### Finding a target effective electron mass within crystals that contain caesium

Which of 10 crystals that contain caesium has an effective electron mass of 0.28 mₑ, within 0.02 mₑ? The effective electron mass is calculated for one candidate at a time with PBEsol in GPAW 26.7.0. The table below lists the band gap of the candidates, as obtained in earlier calculations.

\begin{tabular}{lrr}
\hline
candidate & structure & band gap (eV) \\
\hline
Cs2Ge2BrCl5 & Cmmm & 0.5 \\
CsRbSe & P4/mmm & 1.8 \\
Cs2AgBiF6 & Fm-3m & 2.5 \\
Cs2SnPbBr5Cl & Amm2 & 0.7 \\
Cs4Pb4Br11Cl & Pm & 2.8 \\
Cs3Bi & Fm-3m & 0.4 \\
CsAu2Br3 & Cmcm & 1.3 \\
Cs3Sb & Fm-3m & 0.9 \\
CsGeBr3 & R3m & 0.4 \\
CsBaI2Cl & Pmmm & 3.5 \\
\hline
\end{tabular}

The choice of the next candidate follows a tendency seen in earlier results for crystals that contain caesium, where a larger band gap mostly goes with a larger effective electron mass.

The first candidate is Cs2SnPbBr5Cl, with an effective electron mass of 0.15 mₑ. With the result below the target, we continue with CsAu2Br3, whose band gap is larger at 1.3 eV. It gives 0.36 mₑ. A linear estimate from the last two results places the target near a band gap of 1.1 eV. The closest remaining candidate is Cs3Sb (0.9 eV), which yields 0.16 mₑ. For the wanted crystal, the guiding rule and the computed results point to a band gap in the range from 0.9 eV to 1.3 eV. None of the candidates not yet tried lies within that range, and so the search stops after the three runs. The nearest value we obtained was 0.36 mₑ, for CsAu2Br3.